Target: a minimum direct gap of 0.773 eV within 0.090 eV. Candidates: 12 crystals of space group Amm2. Calculations: LDA, CP2K, one at a time. The geometries used here come from a relaxation with rVV10. Candidates and their known mean atomic mass:

| candidate | mean atomic mass (u) |
|---|---|
| AlB3P4 | 22.91 |
| GaInBN3 | 39.56 |
| ScGaBN3 | 27.92 |
| AlGaBN3 | 24.92 |
| Ge2SeS | 64.07 |
| AlB2N3 | 15.10 |
| Pb2SeS | 131.36 |
| AlB2P3 | 23.59 |
| AlBN2 | 16.45 |
| ScB3N4 | 16.68 |
| AlB2Sb3 | 68.98 |
| AlB3N4 | 14.43 |

In earlier results for crystals of space group Amm2, the minimum direct gap is mostly smaller where the mean atomic mass is higher. This is used to select among the candidates.

Starting with AlB3N4, the minimum direct gap comes out as 2.732 eV. Since the last result is too high, the next candidate has a higher mean atomic mass: Ge2SeS, at 64.07 u, giving 0.760 eV. The target is 0.773 eV, and this crystal meets it. Total: two runs.